**The heat capacity at 300 K of crystals of three elements and the choice of a suitable crystal**

Using r2SCAN in VASP, the heat capacity at 300 K is calculated for one candidate after another, in order to find which of 10 crystals of three elements reaches 24.7 J/(K·mol of atoms) within 0.3 J/(K·mol of atoms). The mean nearest-neighbour distance of each candidate is known from earlier calculations and is listed below.

| candidate | mean nearest-neighbour distance (Å) |
|---|---|
| ScNbO4 (P2/c) | 1.9439 |
| TaPtSi (Pnma) | 2.4716 |
| GaBN2 (P-4m2) | 1.7085 |
| InCuSe2 (I-42d) | 2.4725 |
| K2PtCl4 (P4/mmm) | 2.5768 |
| PtSnO4 (P2/m) | 2.0152 |
| TlAgTe (Pnma) | 2.9975 |
| VInO4 (Cmcm) | 1.7810 |
| Ti3GaN4 (Pm-3m) | 2.1275 |
| Ga3InN4 (Cm) | 1.9710 |

The choice is guided by earlier results for crystals of three elements: where the mean nearest-neighbour distance is larger, the heat capacity at 300 K is mostly higher as well. The first candidate is TaPtSi, whose heat capacity at 300 K comes out as 23.4 J/(K·mol of atoms). Since the value is too low, a candidate with a larger mean nearest-neighbour distance is chosen, namely K2PtCl4 (2.5768 Å). The calculation gives 24.7 J/(K·mol of atoms). The result matches the target of 24.7 J/(K·mol of atoms) within the tolerance, so this crystal is the one looked for, found after two runs.